**Finding the share of Cl replaced by Te that gives BeCl2 (Ibam) the lattice parameter a we want**

Which share of Cl replaced by Te gives BeCl2 (Ibam) a lattice parameter a of 5.19 Å, to within 0.01 Å? We find out by calculating with rev-vdW-DF2 in VASP. Here the calculations cover 0, 5, 12.5 and 25 % and no other settings.

At 0 %, our first calculation gives 5.13 Å.

Starting at an end of the range, we get a value that is too low. That leaves one direction to search in. 5 % comes next and gives 5.19 Å.

This one lands close enough to 5.19 Å, inside the tolerance, and the search ends.